## Searching among crystals of space group I-4 for a given band gap

I wanted to find out which of 10 crystals of space group I-4 had a band gap of 1.2 eV, within 0.1 eV. The candidates were calculated one at a time with PBEsol in GPAW 26.7.0. Before the search, the volume per atom of each candidate was collected from earlier calculations:

| candidate | volume per atom (Å³) |
|---|---|
| AlGa4Bi5 | 31.731 |
| Cu2HgSnS4 | 20.970 |
| LiZnPTe4 | 30.123 |
| ZnBeGeSnP4 | 19.755 |
| Si9Sn | 21.255 |
| CaCdMo2O8 | 12.456 |
| AlNO4 | 10.918 |
| ZnAg2SiS4 | 20.207 |
| Cu2HgSnSe4 | 24.266 |
| Cu2HgSnTe4 | 29.420 |

The choice was guided by earlier results for crystals of space group I-4, in which a larger volume per atom was mostly found together with a smaller band gap.

The first calculation was for Si9Sn, and the result was 0.5 eV. To bring the value up, a candidate with a smaller volume per atom was needed. The choice was ZnBeGeSnP4, at 19.755 Å³, and its result was 0.9 eV. This was too low, so a crystal with a smaller volume per atom was chosen next: CaCdMo2O8, whose volume per atom was 12.456 Å³. It gave 2.6 eV. The search was stopped because no untried candidate had a volume per atom between 12.456 Å³ and 19.755 Å³, which was the range where the results and the search rule placed the wanted crystal. The nearest value found was 0.9 eV, for ZnBeGeSnP4.